We want to find the biaxial strain in the (0001) plane at which WMoTe2Se2 (P-6m2) has a density of 8.314 g/cm³, to within 0.010 g/cm³, using r2SCAN+D3(BJ) in GPAW. The settings open to us are -0.5, 0, +0.5 and +1 %, and no runs are possible in between.

The first run, at 0 %, gives 8.442 g/cm³. Our current value is too high. Physics points the way here: stretching a crystal usually lowers its density. Following that, we moved to +0.5 % and obtained 8.377 g/cm³. A linear estimate based on the last two runs suggests about +0.98 %, so the next run is at +1 %, which comes out at 8.313 g/cm³. With that, the result sits within the tolerance of the target, and the search closes after three runs.